Which of 11 crystals that contain strontium has a band gap of 5.18 eV, within 0.10 eV? Candidates are calculated one at a time with HSE06@PBE in GPAW 26.7.0. Structure relaxation was done separately, with PBE.

Candidates and their known mean atomic mass:

```
candidate                  mean atomic mass (u)
Sr3Zr2HfO9 (P4/mmm)                       51.19
SrHfO3 (cubic perovskite)                 62.82
BaSrSO (P4/mmm)                           68.25
CsSrF3 (cubic perovskite)                 55.50
BaSrZr2O6 (I-42m)                         50.34
SrAl4PbTe8 (P422)                        101.68
Sr2HfSnO6 (I4/m)                          56.84
SrAgSeF (P4/nmm)                          73.36
SrZnTeO (Cmcm)                            74.15
SrCaZr2O6 (Pmm2)                          40.61
SrZr2PbO6 (Pmm2)                          57.33
```

For crystals that contain strontium, the band gap is mostly smaller where the mean atomic mass is higher, according to earlier results. The next candidate is chosen on this basis.

Run 1: SrAgSeF, giving 1.98 eV.

Since the value is too low, the next candidate is BaSrZr2O6, whose mean atomic mass is lower (50.34 u). Result: 5.33 eV.

From a straight line through the last two runs, the target lies near a mean atomic mass of 51.37 u. Sr3Zr2HfO9 (51.19 u) is nearest among the rest and gives 5.23 eV.

This crystal is the one sought, and the search ends.